For PH20C20S12O4F6 (P-1), the pressure is sought at which the lattice parameter b equals 8.5431 Å to within 0.0500 Å. The lattice parameter b is calculated with rVV10 using the unnamed code. Calculations could be carried out only at the following settings: 0, 1.5, 3 and 6 GPa.

The first run, at 0 GPa, gave 8.9276 Å. The present result is too high, and because pressure usually shortens the lattice parameters, the appropriate side of the range is clear. The next run, at 1.5 GPa, returned 8.5626 Å. This result falls within the accepted tolerance around the target of 8.5431 Å. No further setting was tested.